# Searching films that contain titanium for a target density of states near the Fermi level

Target: a density of states near the Fermi level of 1.201 states/eV per atom ± 0.040 states/eV per atom, among 12 films that contain titanium. Each density of states near the Fermi level is calculated individually with PBE in VASP. The mean nearest-neighbour distance of each candidate is known from earlier calculations:

| candidate | crystal structure | film | mean nearest-neighbour distance (Å) |
|---|---|---|---|
| Ti4Co(10-10) | – | 13 Å, Co at the surface | 2.5971 |
| TiTaSi2(11-20) | R-3m | 7.2 Å | 2.5133 |
| TiAl4(001) | Immm | 7.0 Å | 2.8181 |
| TiVO4(100) | I-4m2 | 5.7 Å | 1.8494 |
| ZrTiC2(010) | Pmmn | 9.1 Å | 2.1993 |
| TiMo(100) | Cmmm | 9.5 Å | 2.6203 |
| TiAgPd2(100) | Pmmn | 6.9 Å | 2.6863 |
| ZrTiN2(100) | Pmmn | 6.2 Å | 2.0428 |
| TiCo(110) | CsCl type | 10.5 Å | 2.5039 |
| Ti2NbN3(001) | Immm | 9.2 Å | 2.0817 |
| TiGa2Co3(110) | – | 12 Å, Ti at the surface | 2.4682 |
| TiMo3N2(100) | Imm2 | 6.4 Å | 2.0570 |

Among films that contain titanium, a larger mean nearest-neighbour distance has mostly gone with a higher density of states near the Fermi level in earlier results. The search uses this to pick candidates.

For ZrTiN2(100), the first candidate, the calculated density of states near the Fermi level is 0.482 states/eV per atom.

Below the target, so the search turns to a larger mean nearest-neighbour distance. TiMo(100), at 2.6203 Å, yields 1.339 states/eV per atom.

A straight line through the two latest results suggests a mean nearest-neighbour distance of about 2.5273 Å. The next run is for TiTaSi2(11-20), at 2.5133 Å, and gives 0.787 states/eV per atom.

From a linear estimate, the target lies at a mean nearest-neighbour distance of about 2.5936 Å. Among the candidates left, Ti4Co(10-10) is closest with 2.5971 Å, giving 1.192 states/eV per atom.

This is the crystal the search was looking for.